### Finding the strain along [0001] under uniaxial stress that gives ZnS (P6_3mc) a chosen mean nearest-neighbour distance

Our aim is a mean nearest-neighbour distance of 2.3231 Å for ZnS (P6_3mc), within 0.0006 Å, by choosing the strain along [0001] under uniaxial stress. We find the right setting through PET-OMAD-S calculations done with UPET 0.3.1. Keep in mind that runs are possible at 0, +1.5, +3 and +4.5 % and at no other settings.

We start with 0 % and obtain 2.3195 Å.

The result is too low. Physics helps with the next choice here: stretching a crystal usually moves its atoms apart. Following this, we move to +1.5 %, which gives 2.3234 Å.

That lies close enough to the target of 2.3231 Å, and the search is complete after two runs.